Target: minimum direct gap of LiTaO3 (R3c) equal to 3.69 eV within 0.02 eV, varying biaxial strain in the (11-20) plane. Method LDA, code VASP. Before these calculations, all crystal structures were relaxed with PBEsol. Only -2.4, -1.2, 0, +1.2 and +2.4 % can be run, and nothing in between.

First run, at 0 %: 3.76 eV. Above the target, and one run cannot tell which way to move. At +2.4 %: 3.55 eV. Fitting a line through the last two results puts the target near +0.8 %. I ran the nearest setting, +1.2 %: 3.64 eV. Result: no match. The neighbouring settings 0 % and +1.2 % straddle 3.69 eV, and neither is within the tolerance. +1.2 % is nearest, at 3.64 eV, and a linear estimate between them places the target at about +0.7 %.